### Finding a target formation energy among crystals that contain sulfur

This search goes through 11 crystals that contain sulfur until one reaches a formation energy of -1.229 eV/atom within 0.040 eV/atom. Calculations use PBE+D3 in CP2K, one candidate at a time.

For all candidates, the mean atomic mass is known in advance:

| candidate | mean atomic mass (u) |
|---|---|
| BaSrLi2B6S12 (P1) | 31.3 |
| NaAlS2 (I4_1/amd) | 28.5 |
| Sn3Te2S4 (P3m1) | 82.2 |
| Hg3TeSeS (P3m1) | 140.1 |
| In4Te2SeS (P3m1) | 103.2 |
| Zn4Bi2S (P4/mmm) | 101.6 |
| Zn2Cd2TeS3 (P3m1) | 72.4 |
| Bi4TeSeS4 (Cm) | 117.1 |
| BaSiSO2 (P4/mmm) | 45.9 |
| SrCd2S3 (Cmmm) | 68.1 |
| GeSn3S8 (P2/m) | 57.1 |

For crystals that contain sulfur, earlier results link a higher mean atomic mass to a higher formation energy in most cases. This trend guides which candidate is tried next. The first candidate is BaSrLi2B6S12, with a formation energy of -1.019 eV/atom. That is too high, so a crystal with a lower mean atomic mass comes next: NaAlS2, with a mean atomic mass of 28.5 u. It gives -1.242 eV/atom. With this result, the sought crystal is found and the search is complete.